The task was to find which of 12 crystals of space group P4mm had a Fermi velocity of 2.0 ×10⁵ m/s, within 0.2 ×10⁵ m/s. The Fermi velocity was calculated with LDA in GPAW for one candidate at a time. Before these calculations, all structures had been relaxed with PBEsol.

The following table lists the candidates with their mean atomic mass, which did not need to be calculated.

```
candidate  mean atomic mass (u)
TiCuIrW                   121.9
GaTlTeSe                  120.2
TiCuAgW                   100.8
TiNiCuW                    88.5
NiPdSiGe                   66.5
CoNiSiGe                   54.6
NiIrSiGe                   87.9
MnCdFePb                  107.6
MnFeNiPt                   91.1
NiPtSiGe                   88.6
AlCoCuW                    83.3
TiCuPtW                   122.6
```

Earlier results for crystals of space group P4mm showed that those with a higher mean atomic mass mostly had a lower Fermi velocity, and this was used to guide the choice of candidates. For the first candidate, TiCuIrW, the Fermi velocity was 2.3 ×10⁵ m/s. Because the result was too high, the search turned to a higher mean atomic mass. TiCuPtW, with a mean atomic mass of 122.6 u, gave 2.0 ×10⁵ m/s. Since this was close enough to 2.0 ×10⁵ m/s, this crystal was the one looked for and the search ended after two runs.